## Screening films that contain tellurium by work function

Which of 11 films that contain tellurium has a work function of 4.594 eV, within 0.030 eV? The work function is calculated with PBEsol in the unnamed code, one candidate at a time. The table below lists the mean nearest-neighbour distance of every candidate, taken from earlier calculations.

```
candidate          crystal structure                     film  mean nearest-neighbour distance (Å)
La4InTe3(100)                 I4/mmm                   12.8 Å                                3.144
GaIn3Te4(010)                    P-1                   20.9 Å                                2.961
Hf5Ge3Sn2Te5(100)                  –  10 Å, Sn at the surface                                2.843
ReMoTe2S2(110)                  Imm2                   15.1 Å                                2.461
FeSbTe(001)                   P2_1/c                   11.7 Å                                2.459
Pb3Te2S(100)                  I4/mmm                    6.7 Å                                2.976
TiZnTe4(100)                    P2/m                   11.8 Å                                2.724
Cu2GeTe3(010)                   Imm2                    6.3 Å                                2.499
InPb4Te5(100)                 I4/mmm                    4.5 Å                                2.995
Ge2TeSe(10-10)                     –   7 Å, Se at the surface                                2.737
PdTe2(11-20)               CdI2 type                    6.1 Å                                2.621
```

In earlier results for films that contain tellurium, crystals with a larger mean nearest-neighbour distance mostly show a smaller work function. That is the rule used here to select candidates.

As a first candidate, InPb4Te5(100) gives 4.083 eV.

With the value below the target, TiZnTe4(100) is chosen for its smaller mean nearest-neighbour distance of 2.724 Å. It yields 5.081 eV.

Drawing a straight line through the last two results gives a mean nearest-neighbour distance of about 2.856 Å. The closest remaining candidate is Hf5Ge3Sn2Te5(100), at 2.843 Å, which gives 4.299 eV.

A straight line through the last two results puts the target at a mean nearest-neighbour distance of about 2.798 Å. Among the candidates left, Ge2TeSe(10-10) comes nearest (2.737 Å), and it gives 4.654 eV.

Here the search comes to an end without finding a suitable crystal. Based on the results and on the rule used to choose candidates, a mean nearest-neighbour distance between 2.737 Å and 2.843 Å would be needed, but none of the untried candidates has one. For reference, the closest result was for Ge2TeSe(10-10), at 4.654 eV.